The share of In replaced by Al that gives In2CuAuTe4 (I-4) a chosen volume per atom

For In2CuAuTe4 (I-4), the volume per atom depends on share of In replaced by Al. The aim is a value of 29.66 Å³, within 0.10 Å³. The calculations are done with PBEsol in VASP. The settings at which a calculation may be performed are restricted to 0, 25, 50, 75 and 100 %.

The search begins at 75 %. There the value is 28.86 Å³. The result falls short of the target. A second run is needed to find the direction. At 25 % the value is 30.34 Å³. A linear estimate from the last two runs points to about 48 %. The run at 50 % is the nearest possible. Its value is 29.59 Å³. This result is within the tolerance. In total the search used three runs.